Goal: find the strain along [001] under uniaxial stress that gives ZrTi3N4 (Pm-3m) a volume per atom of 10.28 Å³, to within 0.01 Å³. Method: MACE-MPA-0 in MACE. Runs are possible only at -2, -1, 0, +1 and +2 %.

The search begins at -1 %, where the value is 10.34 Å³.

The current result is too high. We know that stretching a crystal usually gives it more volume. So we move to -2 %. The result there is 10.27 Å³.

This meets the target of 10.28 Å³. The search took two runs.

For exactly 10.28 Å³, interpolation gives a setting of about -1.86 %.